Calculations with PBE in Quantum ESPRESSO, one candidate at a time, look for an ionisation energy of 3.66 eV within 0.10 eV among 16 films that contain arsenic. From previous calculations, the candidates have the following mean nearest-neighbour distances:

```
candidate	crystal structure	film	mean nearest-neighbour distance (Å)
BeGeAsP(11-20)	R3m	3.8 Å	2.196
LaAs(001)	rock salt	6.2 Å	2.985
Ga3SbAsP(11-20)	P3m1	8.2 Å	2.456
ScAlAs2(11-20)	R-3m	3.8 Å	2.494
Cd2AsCl(11-20)	P3m1	9.0 Å	2.592
BiAsO4(001)	I4_1/a	8.9 Å	1.853
InAs(10-10)	wurtzite	11.3 Å	2.645
Ga5As2P3(100)	I-4m2	7.9 Å	2.384
Al5SbAs3P(010)	Imm2	4.1 Å	2.413
ZnAs(001)	Pbca	11.5 Å	2.450
AlIn4As2P3(11-20)	R3m	6.3 Å	2.520
Cd2As2O7(110)	C2/m	11.1 Å	1.825
Ga4In2AsP4N(100)	–	8 Å, N at the surface	2.276
Al4AsP3(11-20)	R3m	9.8 Å	2.369
Ga3AsPN(11-20)	P3m1	5.6 Å	2.169
GaInAsP(010)	Pmc2_1	21.5 Å	2.472
```

The search is guided by earlier results for films that contain arsenic: where the mean nearest-neighbour distance is larger, the ionisation energy is mostly lower. First candidate: BiAsO4(001), 7.28 eV. The value is above the target, so the next candidate has a larger mean nearest-neighbour distance. This is LaAs(001) (2.985 Å), which gives 3.64 eV. Close enough to 3.66 eV, so this is the crystal sought.